Target: a minimum direct gap of 2.89 eV (within 0.09 eV) among 10 crystals of space group Amm2 that contain oxygen. Candidates are calculated one at a time with PW91 using VASP 6.6.1. The geometries were relaxed with PBEsol prior to these calculations. Candidates listed with their known mean atomic mass:

| candidate | mean atomic mass (u) |
|---|---|
| K2TiWO6 | 40.6 |
| BaSrHf2O6 | 67.8 |
| Hf3TiO8 | 59.3 |
| SrHf2PbO6 | 74.8 |
| BaSrTi2O6 | 41.7 |
| Hf3SnO8 | 65.2 |
| Sr2ZrTiO6 | 41.0 |
| Sr2ZrPbO6 | 57.0 |
| K2TiMoO6 | 31.8 |
| ZrHf3O8 | 62.9 |

The candidates are crystals of space group Amm2 that contain oxygen. Earlier results for crystals of space group Amm2 that contain oxygen indicate that a higher mean atomic mass mostly comes with a larger minimum direct gap, and this guides which candidate is tried. A first calculation for Hf3SnO8 yields 3.13 eV. The next candidate, ZrHf3O8, has a lower mean atomic mass of 62.9 u and gives 4.51 eV. ZrHf3O8 goes against the expected trend and lands further from the target. The mean atomic mass alone does not decide, and the search goes on. The next candidate, BaSrTi2O6, has a lower mean atomic mass of 41.7 u and gives 2.12 eV. The next candidate, Sr2ZrPbO6, has a higher mean atomic mass of 57.0 u and gives 1.41 eV. Contrary to the rule of thumb, Sr2ZrPbO6 moves the result away from the target, which shows that the mean atomic mass is not the only factor. The search continues. The next candidate, Hf3TiO8, has a higher mean atomic mass of 59.3 u and gives 2.87 eV. This crystal is the one sought, and the search ends after five runs.